The aim is the thickness of a film with (110) faces that brings the net spin moment per atom of FeNi (P4/mmm) to 1.67 μB within 0.01 μB. The calculations use PBEsol in Quantum ESPRESSO. Calculations are available only at 3.5, 7, 10.5 and 14 Å.

At 7 Å, the first calculation yields 1.74 μB.

The result lies above the target. To establish the direction, a second run at 14 Å is needed, and it gives 1.67 μB. The result meets the target of 1.67 μB within the tolerance, ending the search after two runs.